A search was made among 14 crystals of three elements for a transverse speed of sound of 3.890 km/s, within 0.200 km/s, with each candidate calculated in turn using PBE in the unnamed plane-wave code.

The following table records the volume per atom of the candidates, taken from calculations made earlier.

\begin{tabular}{lrr}
\hline
candidate & structure & volume per atom (Å³) \\
\hline
Si3Ge3N8 & R-3m & 9.326 \\
Fe4Co3Ni & I4/mmm & 11.536 \\
NdHS & P4/nmm & 16.560 \\
Sc3InN4 & I4/mmm & 11.886 \\
NaZrS2 & R3m & 20.306 \\
Mg2TeSe & P-6m2 & 23.842 \\
NbMoN2 & P-3m1 & 10.473 \\
InAuSn2 & P-3m1 & 27.470 \\
HfWO4 & P-1 & 11.213 \\
InAg7O4 & C2/m & 19.282 \\
Sc3AlN4 & C2/m & 10.780 \\
Sc5InN6 & P2/m & 11.742 \\
Ta4Co7Ge6 & Im-3m & 13.580 \\
Al2In3P5 & R3m & 24.088 \\
\hline
\end{tabular}

Earlier work on crystals of three elements had shown a general tendency for a larger volume per atom to accompany a lower transverse speed of sound, and the search followed this tendency.

1. The search began with NdHS, which gave a transverse speed of sound of 2.750 km/s.
2. Being too low, the result led to the choice of Sc3InN4, a crystal with a smaller volume per atom of 11.886 Å³, which yielded 4.914 km/s.
3. A straight line through the last two results put the target at a volume per atom of about 14.098 Å³. Of the candidates left, Ta4Co7Ge6 came nearest, at 13.580 Å³, and it gave 2.781 km/s.

The search, which comprised three runs in total, did not produce the wanted crystal. Its guiding rule and the results obtained up to that point required a volume per atom from 11.886 Å³ to 13.580 Å³, and no remaining candidate met this condition. The nearest result, 4.914 km/s, belonged to Sc3InN4.